Which of 13 crystals of space group Imm2 that contain antimony has a formation energy of −0.1616 eV/atom, within 0.0100 eV/atom? We calculate the formation energy for one candidate at a time, with SevenNet-l3i5 in SevenNet 0.13.0. For each candidate, the volume per atom from earlier calculations is listed below.

```
candidate     volume per atom (Å³)
Ca3Al2GaSb                  27.061
AlGa2In2Sb5                 32.418
Ga3SbAs2                    25.625
Ga4InSb5                    30.935
GeSb2Te2Se2                 29.975
Ga5Sb2As2P                  25.172
AlIn2SbAs2                  29.789
Al3SbAs2                    26.076
Al2Ga2InSb5                 31.214
Al5Sb2As2P                  25.610
Al4GaSb5                    30.160
In3SbAs2                    31.790
Al2In3Sb3As2                31.183
```

For crystals of space group Imm2 that contain antimony, earlier results link a larger volume per atom mostly to a higher formation energy. The next candidate is chosen accordingly.

The first candidate is Ga4InSb5, with a formation energy of −0.1253 eV/atom.

This is too high, so next is a crystal with a smaller volume per atom: Al4GaSb5, with 30.160 Å³. It gives −0.1674 eV/atom.

The target of −0.1616 eV/atom is met, and the search ends with this crystal.